This section describes a search among 11 crystals of space group P4_2/mmc for a maximum zone-centre phonon frequency without LO shift of 471.8 cm⁻¹ (tolerance 40.0 cm⁻¹). Candidates were calculated sequentially with r2SCAN in VASP. Earlier calculations provide the mean nearest-neighbour distance for every candidate. These values are collected in the following table.

| candidate | mean nearest-neighbour distance (Å) |
|---|---|
| PdO | 2.03 |
| PtS | 2.32 |
| AgO | 2.13 |
| TiH | 1.86 |
| CuO | 1.94 |
| ZrH | 2.04 |
| NiSe | 2.31 |
| CuS | 2.29 |
| PtTe | 2.61 |
| CuSe | 2.41 |
| PtO | 2.05 |

Previous results for crystals of space group P4_2/mmc show a general tendency for the maximum zone-centre phonon frequency without LO shift to be lower when the mean nearest-neighbour distance is larger, and candidates were chosen with this in mind.

The calculation for NiSe, the first candidate, gives 314.4 cm⁻¹. Since the result is too low, a candidate with a smaller mean nearest-neighbour distance was selected, namely CuS (2.29 Å), which gives 343.3 cm⁻¹. Being below the target, this result points to a smaller mean nearest-neighbour distance. AgO, with 2.13 Å, was therefore calculated next and gives 469.1 cm⁻¹. This crystal is therefore the one sought, and the search ends here.